Searching crystals that contain bismuth for a wanted maximum zone-centre phonon frequency without LO shift

Using CP2K 2026.2 with PBE+D3, I went through 10 crystals that contain bismuth one at a time to find one with a maximum zone-centre phonon frequency without LO shift of 168.77 cm⁻¹, within 10.00 cm⁻¹.

Each candidate's mean atomic mass is already available. The list:

```
candidate         mean atomic mass (u)
AlGaBi2 (P3m1)                  128.67
Bi2S3 (R-3m)                    102.83
Bi2Te3 (R-3m)                   160.15
Bi4PBrO4 (C2/m)                 101.08
LuBiO3 (P3m1)                    86.39
Bi3Te2S (P-3m1)                 152.37
Bi4PIO4 (C2/m)                  105.78
Lu2BiAs (R-3m)                  158.46
BiSbS3 (R3m)                     85.38
Zn4Bi2S (P4/mmm)                101.65
```

Among crystals that contain bismuth, a higher mean atomic mass has mostly gone with a lower maximum zone-centre phonon frequency without LO shift in earlier results, so the search uses that as a guide.

First candidate: Bi3Te2S. Its maximum zone-centre phonon frequency without LO shift comes out at 204.54 cm⁻¹. The result is above the target, so the next candidate should have a higher mean atomic mass. Bi2Te3 has 160.15 u and comes out at 140.44 cm⁻¹. A straight line through the last two results puts the target at a mean atomic mass of about 156.71 u. Among the remaining candidates, Lu2BiAs comes nearest, at 158.46 u. It gives 165.40 cm⁻¹. This result fits, so this crystal is the answer and the search ends.